Finding the biaxial strain in the (001) plane for a target birefringence in LiI (rock salt)

Target: a birefringence of 0.0119 ± 0.0006 for LiI (rock salt), by adjusting the biaxial strain in the (001) plane. Calculations: PBEsol, Quantum ESPRESSO 7.5. Runs are only possible at the settings -3, -2, -1 and 0 %.

The search begins at -1 %, with a result of 0.0024.

This falls short of the target. A run at -3 % is needed to see which way to go, and it yields 0.0118.

This matches the target of 0.0119 within tolerance. The search stops after two runs.